**Finding the strain along [0001] under uniaxial stress that gives ZnS (wurtzite) a target band gap**

At what strain along [0001] under uniaxial stress does ZnS (wurtzite) reach a band gap of 3.356 eV, within 0.009 eV? I worked it out with HSE06@PBE calculations in GPAW 26.7.0. The crystal structures come from a prior PBEsol relaxation. Keep in mind that I can only compute at 0, +0.75, +1.5 and +2.25 %.

I started at 0 % and got 3.466 eV.

With the first run placed at one end of the range of settings and its result too high, all remaining candidates lie on a single side. Among them, +0.75 % comes next, and it gives 3.413 eV.

From a linear estimate on the last two runs, the target should be at about +1.56 %. I went with +1.5 %, the nearest option, and it gives 3.357 eV.

That is within the tolerance, so I stopped there.